**Selecting one of the crystals that contain titanium by its bulk modulus**

The question is which of the 10 crystals that contain titanium reaches a bulk modulus of 162 GPa within 5 GPa. Each candidate gets its own calculation with PET-OMat-S in UPET 0.3.1.

For each candidate, the formation energy is already known from earlier calculations. The values follow.

| candidate | structure | formation energy (eV/atom) |
|---|---|---|
| Ti2Ni | antifluorite | 0.047 |
| TiAlIr | P3m1 | -0.433 |
| Ti2TaWSi4 | Pmm2 | -0.320 |
| ZrTi2Nb2N5 | Cm | -1.440 |
| ZrTiAl6 | P4/nmm | -0.429 |
| TiNiSiGe | Pmn2_1 | -0.398 |
| Ti2AlSb | Pmmm | -0.303 |
| TiTaAlCo | Pmmm | -0.232 |
| ZrTiC2 | P-3m1 | -0.836 |
| HfTi3AlN3 | P-6m2 | -1.489 |

For crystals that contain titanium, earlier results link formation energy and bulk modulus. A higher formation energy usually comes with a lower bulk modulus. The next candidate is chosen on this basis.

First comes ZrTiC2, with a bulk modulus of 226 GPa. The result lies above the target. Next is TiTaAlCo, with a higher formation energy of -0.232 eV/atom. It gives 150 GPa. A straight line through the last two results puts the target at a formation energy of about -0.327 eV/atom. Of the candidates left, Ti2TaWSi4 is closest, at -0.320 eV/atom. It gives 159 GPa. This crystal is the one sought. No further candidates need checking.